Selecting one of the crystals that contain indium by shear modulus

Among 10 crystals that contain indium, one is sought whose shear modulus equals 47.92 GPa to within 1.00 GPa. Calculations with SevenNet-l3i5 in SevenNet are made for a single candidate at a time.

The mean nearest-neighbour distance of each candidate is known from earlier calculations and is listed below.

```
candidate,structure,mean nearest-neighbour distance (Å)
AlIn3As3P,Amm2,2.54
NaInSnO4,Pmc2_1,2.14
In7As3P4,R3m,2.60
HfIn2SiO7,Cm,1.85
ScGaIn2O6,P-6m2,2.06
Y2InCu,P4/mmm,3.17
GaInSe2,P2/m,2.83
ScInO3,Cm,2.08
InB4Sb5,Cm,2.33
GaIn4As4P,R3m,2.58
```

In earlier work on crystals that contain indium, those with a larger mean nearest-neighbour distance were mostly found to have a lower shear modulus. Candidates are picked with this in mind. InB4Sb5 is taken first, and its shear modulus is 36.16 GPa. The result lies below the target. The next choice, ScGaIn2O6, has a smaller mean nearest-neighbour distance of 2.06 Å and gives 61.61 GPa. Linear estimate from the last two results: mean nearest-neighbour distance about 2.21 Å. Closest remaining candidate: NaInSnO4, at 2.14 Å. Result: 48.04 GPa. This is the crystal that was sought, and the search ends here.